The task is to find, among 10 crystals of space group P4/mmm, one with a mean nearest-neighbour distance of 2.15 Å to within 0.01 Å. I run LAK in VASP 6.6.1 for one candidate after another.

The candidates and their known mean atomic mass are as follows.

```
candidate	mean atomic mass (u)
Ba2TaRuO6	65.27
W2TeO9	53.27
TaMoC2	75.23
BaTiAl2O6	33.52
CoPtSi4	61.06
AlSnTe2	100.22
La2LuAlO6	57.58
La2AlBiO6	60.98
La2ScAlO6	44.58
LaTi2BiO6	53.96
```

The choice follows what earlier results show for crystals of space group P4/mmm, namely that the mean nearest-neighbour distance tends to rise with the mean atomic mass.

The first candidate is CoPtSi4, with a mean nearest-neighbour distance of 2.35 Å. That is too high, so I take a crystal with a lower mean atomic mass next: W2TeO9, whose mean atomic mass is 53.27 u. It gives 1.90 Å. A straight line through the last two results puts the target at a mean atomic mass of about 57.60 u. Of the candidates left, La2LuAlO6 comes nearest, with 57.58 u, and it gives 2.12 Å. A linear estimate from the last two results gives a mean atomic mass of roughly 58.17 u. The closest remaining candidate is La2AlBiO6 (60.98 u), which yields 2.14 Å. That matches the target of 2.15 Å within the tolerance, and I stop after four runs.